Screening films that contain sulfur for a chosen electron affinity

Target: an electron affinity of 3.1 eV, with a tolerance of 0.1 eV, from a pool of 12 films that contain sulfur. We calculate candidates one by one with HSE06@PBE in GPAW. Before these calculations, the structures had been relaxed with PBEsol. Earlier calculations give the band gap of each candidate. The table below lists them.

| candidate | crystal structure | film | band gap (eV) |
|---|---|---|---|
| Pb3C3S2O7(010) | – | 8 Å, S at the surface | 3.28 |
| Na2PS3(110) | C2/m | 16.7 Å | 3.94 |
| Bi2SO2(100) | I4/mmm | 7.6 Å | 2.44 |
| Cd3Se2S(010) | Imm2 | 12.7 Å | 2.05 |
| Cd2TeS(110) | – | 9 Å, S at the surface | 1.69 |
| SnS2(110) | I-42d | 12.2 Å | 2.58 |
| Ge2TeS(11-20) | R3m | 6.0 Å | 1.02 |
| BaCa2S3(11-20) | P-3m1 | 8.3 Å | 3.29 |
| Hf3Sn3S4O8(010) | – | 7 Å, S at the surface | 2.24 |
| La2SO2(11-20) | P-3m1 | 6.0 Å | 3.38 |
| CdSO4(100) | Pmn2_1 | 9.8 Å | 4.86 |
| MgZnCd2S4(11-20) | P3m1 | 10.0 Å | 3.12 |

Earlier results for films that contain sulfur show that those with a larger band gap mostly have a smaller electron affinity. We use this to choose the next candidate.

The first calculation, for SnS2(110), gives an electron affinity of 4.7 eV.

Above the target, so a larger band gap is next: Na2PS3(110) with 3.94 eV. Result: 1.8 eV.

A linear estimate through the last two points suggests a band gap near 3.33 eV. BaCa2S3(11-20), with 3.29 eV, is the nearest candidate left, and it gives 1.6 eV.

The result for BaCa2S3(11-20) moved away from the target, against the rule of thumb, so band gap is not all that counts. We continue. Since that is too low, we choose MgZnCd2S4(11-20), with a smaller band gap of 3.12 eV, and obtain 3.6 eV.

Too high, which points to a larger band gap. Pb3C3S2O7(010), at 3.28 eV, gives 3.0 eV.

That matches the target 3.1 eV within the tolerance, so this is the crystal we wanted.